The question is at which thickness of a film with (110) faces the mean nearest-neighbour distance of InN (zinc blende) reaches 2.10 Å, within 0.01 Å. Calculations with PBEsol in GPAW 26.7.0 answer it. Runs can be carried out at 3.5, 7, 10.6 and 14.1 Å and at no other settings.

We begin with a run at 3.5 Å. This gives 2.05 Å.

The first run was made at a setting at one end of the range, and its value was too low, so only settings on one side remain. The next run therefore uses 7 Å, which gives 2.10 Å. The result falls inside the tolerance. The search is complete.